For WP2 (C2/m) I look for the thickness of a film with (100) faces at which the mean nearest-neighbour distance comes to 2.4358 Å, within 0.0010 Å, using PBE calculations in GPAW 26.7.0. My calculations are limited to the following settings: 3.7, 7.4, 11.2 and 14.9 Å.

Starting at 11.2 Å, I find 2.4236 Å. Too low, then. I do not yet know which way to move, so I try 7.4 Å, which gives 2.4361 Å. This is close enough. The answer is 7.4 Å, where the value is 2.4361 Å.